The task is to identify which of 10 indium-doped crystals has a change in volume per atom of 3.1 % within 0.3 %. Candidates are calculated one after another with MACE-MPA-0+D3(BJ), using MACE.

The candidates are listed below together with their distance to the site's neighbours, taken from earlier calculations.

```
candidate   crystal structure                      defect  mean distance to neighbours (Å)
BaSi2                  P4_332  In-doped, cell of 24 atoms                           2.6270
Al4Ga2P3N3               P3m1  In-doped, cell of 48 atoms                           2.4542
ScTaSi2O8               I-4m2  In-doped, cell of 36 atoms                           1.9874
MgZn2O3                    R3  In-doped, cell of 24 atoms                           2.0961
HfSnSe4                 P-3m1  In-doped, cell of 24 atoms                           2.7606
Sc3Al2GaN6                 Cm  In-doped, cell of 24 atoms                           2.1480
ZnSnTe2                   R3m  In-doped, cell of 28 atoms                           2.7804
Zn3CdS4                  P3m1  In-doped, cell of 32 atoms                           2.4631
Mg2ZnO3                 P-3m1  In-doped, cell of 54 atoms                           2.1875
Mg2Zn3HgS6               P3m1  In-doped, cell of 36 atoms                           2.5184
```

In earlier results for indium-doped crystals, the distance to the site's neighbours and the change in volume per atom mostly change in opposite directions. This relation, limited to indium-doped crystals, served as a guide in the search. A first calculation is performed for In-doped Mg2Zn3HgS6 and yields a change in volume per atom of 1.2 %. With the result below the target, In-doped Mg2ZnO3 is selected next for its smaller distance to the site's neighbours of 2.1875 Å. This yields 1.5 %. Since the value is too low, the search moves to a smaller distance to the site's neighbours. For In-doped ScTaSi2O8, with 1.9874 Å, 6.0 % is obtained. From a linear estimate, a distance to the site's neighbours of about 2.1164 Å is expected to give the target. The calculation is therefore performed for In-doped MgZn2O3 (2.0961 Å), the closest remaining candidate, giving 3.1 %. This crystal is thus the one sought, and no further candidates were calculated. In total, four runs were made.